I wanted to find the biaxial strain in the (0001) plane at which CoTe (NiAs type) has a Fermi velocity of 3.659 ×10⁵ m/s, give or take 0.005 ×10⁵ m/s, and used r2SCAN+SOC in the unnamed code to get there. The only settings I can do runs at are -1.5, -0.75, 0, +0.75 and +1.5 %.

At 0 % the first calculation gives 3.621 ×10⁵ m/s.

That falls short of the target. With only one run the direction is unknown, so I checked +0.75 %, which gives 3.639 ×10⁵ m/s.

A linear estimate from the last two runs gives roughly +1.58 %, so the next run was at +1.5 %, the closest I can do, with 3.657 ×10⁵ m/s.

This is close enough to 3.659 ×10⁵ m/s, so no further runs were needed.

I've put every run from above into the table below, in chronological order.

| strain (%) | mean Fermi velocity (×10⁵ m/s) |
|---|---|
| 0 | 3.621 |
| 0.75 | 3.639 |
| 1.5 | 3.657 |